We searched for the biaxial strain in its plane at which TiSe2 (single layer) had a maximum zone-centre phonon frequency without LO shift of 307.2 cm⁻¹, allowing a deviation of 2.0 cm⁻¹. All runs used PET-MAD-S 1.6 in UPET. We could only run calculations at -3, -1.5, 0, +1.5 and +3 %, so we limited the search to these settings.

We began with a run at 0 %, which gave 312.8 cm⁻¹. Too high. One run did not tell us the direction, so we made a second one at -3 % and got 333.5 cm⁻¹.

From the last two points, a straight line gave about +0.8 % for the target. The nearest available setting was +1.5 %. It gave 303.0 cm⁻¹. The search ended without a setting that worked. The target of 307.2 cm⁻¹ lay between the results for 0 % and +1.5 %, which were neighbours among the available settings, but neither result was within the tolerance. The closer one was +1.5 %, with 303.0 cm⁻¹. A straight line between the two results reached the target at about +0.9 %.